We look for a density of 12.482 g/cm³, to within 0.200 g/cm³, among 17 crystals that contain gallium, calculating the candidates one by one with PET-OMat-S in UPET. The mean atomic mass needs no new calculation. The values for all candidates are these:

```
candidate      structure  mean atomic mass (u)
Ga2S3                R-3                  47.1
Sc4GaN5             R-3m                  32.0
Ga3AlN4            Pm-3m                  36.5
Y3Sc4GaN8           Pmmm                  39.3
AlGa2As3          P6_3mc                  65.2
LaGa5Pt           P4/mmm                  97.5
Mg2Sc2GaInC4       I-42m                  37.1
Al3GaAs2P2         P-4m2                  45.3
LaGa3         Cu3Au type                  87.0
Ga2Pd3Sb2           C2/m                 100.3
Ga4InSb3N2           R3m                  78.7
Ga2TeS            P4/mmm                  74.8
AlGaInTe2S2           Pm                  75.8
Al2GaIn5Se8           C2                  83.1
Ga2NiO4              R3m                  37.4
GaPt                Amm2                 132.4
Ga3B2N5            I-4m2                  30.1
```

Previous results for crystals that contain gallium point to a simple trend, in which those with a higher mean atomic mass mostly also have a higher density. The choice of candidates follows this trend.

We start with Al3GaAs2P2, which gives 3.393 g/cm³.

To bring the result up, we choose GaPt, whose mean atomic mass is higher at 132.4 u. The calculation gives 12.598 g/cm³.

The value agrees with the target within the tolerance, and the search is complete after two runs.